The question here is which biaxial strain in the (100) plane gives LaLuO3 (P2_1/m) a density of 8.296 g/cm³, to within 0.010 g/cm³. Calculations with PBEsol, run in VASP, are used to answer it. The possible settings for a run are limited to -1.2, 0, +1.2 and +2.4 %, so the answer has to be found among these values.

A first calculation at +1.2 % returns 8.379 g/cm³.

So far the result is too high. It is known that stretching a crystal usually lowers its density. The search therefore continues with +2.4 %, and the calculation returns 8.294 g/cm³. The deviation from the target is now within the tolerance. The search therefore ends after two runs.